Among 8 crystals that contain boron, find one with an effective electron mass of 0.40 mₑ (tolerance 0.01 mₑ). Calculations: MS2 in VASP 6.6.1, one candidate per run. Each candidate's band gap, from earlier calculations:

| candidate | band gap (eV) |
|---|---|
| K2GaBO4 (F-43m) | 3.969 |
| B6As (R-3m) | 2.865 |
| Al2BSb2As (P3m1) | 0.421 |
| InBN2 (P-4m2) | 0.861 |
| AlB2N3 (I-4m2) | 3.615 |
| AlBP2 (P3m1) | 0.899 |
| K2ScBO4 (F-43m) | 3.278 |
| K2InBO4 (F-43m) | 2.350 |

The choice uses a trend from earlier results for crystals that contain boron: where the band gap is larger, the effective electron mass is mostly larger too. First candidate K2GaBO4, result 0.43 mₑ. Since the value is too high, the next candidate is AlB2N3, whose band gap is smaller (3.615 eV). Result: 0.43 mₑ. Above the target. A smaller band gap is tried with K2ScBO4 (3.278 eV), which gives 0.47 mₑ. K2ScBO4 breaks the rule of thumb and moves away from the target. The band gap isn't everything. Since the value is too high, the next candidate is K2InBO4, whose band gap is smaller (2.350 eV). Result: 0.40 mₑ. It matches 0.40 mₑ, which ends the search after four runs.